For BaTiO3 (R3m), the biaxial strain in the (0001) plane is varied until the band gap reaches 2.094 eV within 0.020 eV. All runs use vdW-DF-cx in SIESTA. Runs are available only at the following settings: -2.4, -1.2, 0, +1.2 and +2.4 %.

The search starts at 0 %, where the result is 2.202 eV. With one result too high and no direction known, the next run goes to −2.4 %. It gives 1.971 eV.

The last two runs define a straight line that meets the target at about −1.1 %. The nearest possible setting, −1.2 %, yields 2.095 eV. The result matches the target 2.094 eV within the tolerance, so no further runs are needed.